## Finding the thickness of a film with (100) faces that gives Cd3SeS2 (Imm2) a chosen minimum direct gap

We look for the thickness of a film with (100) faces that brings the minimum direct gap of Cd3SeS2 (Imm2) to 1.4 eV within 0.1 eV, using PBEsol in the unnamed code. Only 4.2, 6.3, 8.4 and 10.4 Å are available as settings for the runs.

We start at 6.3 Å and obtain 1.7 eV.

Since the value is too high and the direction unknown, we add a run at 4.2 Å. It returns 2.0 eV.

We reverse direction and run at 10.4 Å, which gives 1.4 eV.

With this run the target 1.4 eV is met within the tolerance. The search is complete after three runs.

Here are all the runs from the steps above, listed in the order in which they run.

| thickness (Å) | minimum direct gap (eV) |
|---|---|
| 6.3 | 1.7 |
| 4.2 | 2.0 |
| 10.4 | 1.4 |